We search 15 crystals of space group I-4 for a formation energy of -1.076 eV/atom, within 0.100 eV/atom. Each candidate is calculated in turn with PBEsol in VASP 6.6.1. The mean atomic mass of each candidate is already known. The table lists it.

| candidate | mean atomic mass (u) |
|---|---|
| Ag2SnPbTe4 | 131.5 |
| LuV2BiO8 | 51.2 |
| MgAu2SnS4 | 83.1 |
| RbLaAu4O8 | 81.4 |
| Ga4InSb5 | 100.3 |
| ZnGa2Te4 | 102.2 |
| MgZnCd2Se4 | 78.8 |
| In2CdTe4 | 121.8 |
| ZnAgSbO4 | 51.3 |
| NaGaSnS4 | 48.5 |
| Ge5SnN8 | 42.4 |
| CdCuAgSiTe4 | 102.8 |
| LiSiBO4 | 15.7 |
| ZnCdSn2As4 | 89.4 |
| Sn9C | 108.0 |

Earlier results for crystals of space group I-4 show that those with a higher mean atomic mass mostly have a higher formation energy. This guides the choice of candidate.

1. Ag2SnPbTe4 is calculated first. It gives -0.060 eV/atom.
2. The result is too high. We turn to a lower mean atomic mass and choose ZnCdSn2As4 (89.4 u). It yields -0.113 eV/atom.
3. The value exceeds the target. A lower mean atomic mass is called for. LuV2BiO8 has 51.2 u and gives -2.540 eV/atom.
4. A straight line through the last two results puts the target at a mean atomic mass of about 74.2 u. Of the crystals left, MgZnCd2Se4 comes nearest, with 78.8 u. It gives -0.744 eV/atom.
5. Too high. The next candidate should have a lower mean atomic mass. ZnAgSbO4, at 51.3 u, gives -0.996 eV/atom.

This is the crystal that was looked for. The search took five runs.